This exercise finds the pressure giving TaCo3 (R-3m) a lattice parameter c of 18.255 Å, within 0.020 Å. All runs are PET-OMAD-S calculations in UPET. The choice of settings is limited to 0, 5, 10 and 15 GPa.

The first run, at 0 GPa, gives 18.501 Å. So far the result is too high. We know that pressure usually shortens the lattice parameters. This points to 5 GPa as the next setting, which gives 18.387 Å.

From the last two runs, a linear estimate gives roughly 10.8 GPa. The nearest setting is 10 GPa, with a result of 18.288 Å. The direction was right, the step too short. Going further to 15 GPa gives 18.197 Å. The settings 10 GPa and 15 GPa are neighbours, and the target of 18.255 Å lies between their results. Neither result is within the tolerance. The closest is 10 GPa, with 18.288 Å. A straight line between the two results reaches the target at about 11.8 GPa.

The table gives each of these runs in the order in which they were carried out.

| pressure (GPa) | c (Å) |
|---|---|
| 0 | 18.501 |
| 5 | 18.387 |
| 10 | 18.288 |
| 15 | 18.197 |